The question here is which thickness of a film with (11-20) faces gives AgBr (wurtzite) an electron affinity of 4.74 eV, within 0.04 eV. We calculate the electron affinity with PBEsol, using the unnamed plane-wave code. We can only run the calculations at 4.4, 8.7, 13.1 and 17.4 Å.

We start at 4.4 Å and obtain 3.76 eV. I start at one end of the range, and the result falls short. This leaves settings on one side only. With 13.1 Å, the value becomes 4.66 eV. We are moving the right way but have not yet reached the target, so we continue to 17.4 Å and obtain 4.76 eV. This meets the target of 4.74 eV within the tolerance, and the search finishes after three runs.